This example searches 13 crystals of space group P6/mmm for a mean nearest-neighbour distance of 2.25 Å, within 0.04 Å. Using VASP with PBE, we calculate the candidates one by one.

The following table lists the candidates together with their mean atomic mass, which is already known.

\begin{tabular}{lr}
\hline
candidate & mean atomic mass (u) \\
\hline
YMn6Ge2Sn4 & 79.89 \\
AlB2 & 16.20 \\
ScBe5 & 15.00 \\
NaAg2 & 79.58 \\
LaZn3C2 & 59.85 \\
MnB2 & 25.52 \\
CrMoB4 & 31.86 \\
YNb6Sn6 & 104.51 \\
YMg3Si2 & 36.33 \\
HfBe5 & 37.26 \\
Cs2Zn3SeN2 & 71.12 \\
Cs2Zn3SN2 & 65.25 \\
SrCaPt10 & 173.21 \\
\hline
\end{tabular}

Since earlier results for crystals of space group P6/mmm show that a higher mean atomic mass mostly goes with a larger mean nearest-neighbour distance, we can use the mean atomic mass to guide the choice. Our first choice is NaAg2, and its mean nearest-neighbour distance turns out to be 2.87 Å. This is too high, so a crystal with a lower mean atomic mass comes next: ScBe5, with 15.00 u. It gives 2.26 Å. This matches the target within the tolerance, so this crystal is the one we were looking for.